Finding the share of S replaced by Te at which Cd6SeS5 (Cm) reaches a target formation energy

The share of S replaced by Te is sought at which the formation energy of Cd6SeS5 (Cm) reaches -0.7816 eV/atom, within 0.0100 eV/atom. This is answered by calculations with r2SCAN in VASP. Calculations can be carried out at 0, 20, 60, 80 and 100 %, and at no other settings.

The first run is made at 100 %. It gives -0.5857 eV/atom. Too high a value was returned by the first run. That run had been made at an extreme setting. For this reason the remaining candidates all lie on one side, and 80 % is taken next. The result is -0.6144 eV/atom. The last step went the right way, but not far enough. So 60 % is tried, further on. It gives -0.6475 eV/atom. Moving on in the same direction, 20 % is tried. It gives -0.7281 eV/atom. The step went the right way. It fell short, so 0 % is taken next. It gives -0.7874 eV/atom. This lies within the tolerance of the target. The search is finished after five runs.

The following table shows all runs described so far. Earlier runs are placed first.

| share replaced (%) | formation energy (eV/atom) |
|---|---|
| 100 | -0.5857 |
| 80 | -0.6144 |
| 60 | -0.6475 |
| 20 | -0.7281 |
| 0 | -0.7874 |